Finding the share of N replaced by C that sets the lattice parameter c of ZrHfN2 (P4/mmm)

For ZrHfN2 (P4/mmm), the share of N replaced by C is changed until the lattice parameter c is 4.5371 Å, within 0.0080 Å. All runs are done with PBEsol in VASP. Only the values 0, 25, 50, 75 and 100 % can be sampled in the calculations.

The first run, at 0 %, gives 4.5189 Å. Run one used the outermost setting, and the value came out too low. The remaining settings are all on one side. The search moved to 25 %. This run gave 4.5585 Å. No setting meets the target. The settings 0 % and 25 % are neighbours, and the target of 4.5371 Å lies between their results. Neither result is within the tolerance. The closest is 0 %, with 4.5189 Å. A straight line between the two results reaches the target at about 11 %.